Target: a band gap of 1.82 eV for Al4C3 (R-3m), to within 0.03 eV, by varying the strain along [1-100] under uniaxial stress. Calculations were done with TASK in VASP. The geometries used here come from an earlier relaxation with r2SCAN. We can carry out calculations at -4.5, -3, -1.5 and 0 %, and at no other settings.

We started at 0 %, which gives 2.02 eV. Starting from an extreme setting gave a value above the target. That leaves only the settings on one side, and -3 % comes next, at 1.60 eV. The last two points, joined by a straight line, meet the target at about -1.4 %. We used -1.5 %, the nearest setting, which gives 1.82 eV. Close enough to 1.82 eV, so the search is complete.

The table below summarises each run in turn, in the order carried out.

```
strain (%)  band gap (eV)
0                    2.02
-3                   1.60
-1.5                 1.82
```